## Adjusting the volume per atom of HfTiN2 (P4/mmm) by biaxial strain in the (100) plane

This section follows a search for the biaxial strain in the (100) plane at which the volume per atom of HfTiN2 (P4/mmm) equals 10.512 Å³ within 0.010 Å³, using PBEsol in VASP. It is worth keeping in mind that the runs are limited to a fixed set of settings, namely -1, -0.5, 0, +0.5 and +1 %.

A first calculation at -0.5 % yields 10.373 Å³. As stretching a crystal usually gives it more volume, and the present value is too low, the search moves towards 0 %. With this setting we obtain 10.446 Å³. A linear estimate based on the last two runs places the target at roughly +0.45 %. At +0.5 %, the closest setting we can use, the result is 10.518 Å³. This result is close enough to the target of 10.512 Å³, and the search stops after three runs.

The runs described above are listed in the next table in the order in which they were made.

```
strain (%),volume per atom (Å³)
-0.5,10.373
0,10.446
0.5,10.518
```